Which of the crystals that contain aluminium meets the formation energy requirement

We calculate the formation energy of 9 crystals that contain aluminium one by one with PBE in VASP 6.6.1 until one lands within 0.0070 eV/atom of -0.2460 eV/atom.

Below, the table shows the mean atomic mass already available for all candidates.

| candidate | mean atomic mass (u) |
|---|---|
| EuAl4 (I4/mmm) | 51.98 |
| Ti2AlNi2P (R3m) | 45.18 |
| Ta4Al3Co8Ag (I4/mmm) | 86.50 |
| Al2SbP (P3m1) | 51.67 |
| TaAl (WC type) | 103.97 |
| Mn2AlInCo4 (R-3m) | 60.93 |
| TaAl8CuRh2 (Cmmm) | 55.51 |
| AlGaIn3As2P3 (Cm) | 68.39 |
| Al2Pb (Immm) | 87.05 |

Earlier results for crystals that contain aluminium show that a higher mean atomic mass mostly goes with a higher formation energy. This guides the choice of the next candidate. The first candidate is Al2SbP, with a formation energy of -0.3045 eV/atom. Below target. Next comes TaAl8CuRh2, with a higher mean atomic mass (55.51 u), and the result is -0.2971 eV/atom. Fitting a straight line to the last two points gives a mean atomic mass of roughly 82.03 u. Of the remaining crystals, Ta4Al3Co8Ag comes closest at 86.50 u. It yields -0.2485 eV/atom. The result lies within the tolerance, so this is the crystal we look for, found after three runs.